Finding the strain along [010] under uniaxial stress that gives HfTiSi2 (Pmc2_1) the wanted mean nearest-neighbour distance

For HfTiSi2 (Pmc2_1), we search for the strain along [010] under uniaxial stress that gives a mean nearest-neighbour distance of 2.4968 Å within 0.0010 Å, calculating each setting with PBEsol in GPAW 26.7.0. Keep in mind that calculations are available only at -3, -2, -1 and 0 %, so the answer has to be one of these settings.

At 0 %, the first calculation yields 2.5210 Å. So far the result is too high. Recall that stretching a crystal usually moves its atoms apart. Following that, we try -2 % next and obtain 2.5054 Å. The linear estimate through the last two runs is about -3.1 %. At -3 %, the nearest setting available, the result is 2.4966 Å. That is within the tolerance, which ends the search after three runs.